Which of 13 crystals that contain germanium has a minimum direct gap of 2.11 eV, within 0.20 eV? The minimum direct gap is calculated with HSE06@PBE in GPAW 26.7.0, one candidate at a time. All structures used here come from an earlier relaxation with r2SCAN.

Each candidate's mean atomic mass is known beforehand:

| candidate | structure | mean atomic mass (u) |
|---|---|---|
| ZnAl2GeN4 | Pm | 31.0 |
| SiGeO4 | P2/c | 27.5 |
| SiGeSn2O8 | Pmmm | 38.8 |
| SiGe3 | C2/m | 61.5 |
| Mg3ZnSi2Ge2O12 | P1 | 26.6 |
| MgGe2SnN4 | Cm | 43.0 |
| Mg3ZnSi2Ge2N8 | P1 | 28.2 |
| SiGe | P6_3mc | 50.4 |
| Si2GeC5 | Cm | 23.6 |
| Y2Ge2O7 | Fd-3m | 39.6 |
| Cs2GeH6 | Fm-3m | 38.3 |
| Ge3Te2Se | P-3m1 | 92.0 |
| Si3GeO8 | Fmm2 | 23.7 |

In previous results for crystals that contain germanium, the minimum direct gap is mostly smaller when the mean atomic mass is higher. That trend guides which candidate to try.

For Ge3Te2Se, the first candidate, the result is 0.58 eV. Since the value lies below the target, we take SiGe3, whose mean atomic mass is lower at 61.5 u. Its result is 1.08 eV. Below the target. Next is SiGe, with a mean atomic mass of 50.4 u, which is lower. The calculation gives 0.98 eV. Against expectation, the result for SiGe is further off. So more than the mean atomic mass matters, and we keep searching. Since the value lies below the target, we take Y2Ge2O7, whose mean atomic mass is lower at 39.6 u. Its result is 5.18 eV. A straight line through the last two results puts the target at a mean atomic mass of about 47.5 u. Of the crystals left, MgGe2SnN4 comes nearest, at 43.0 u, and gives 2.09 eV. The result is within the tolerance. This is the crystal we were searching for.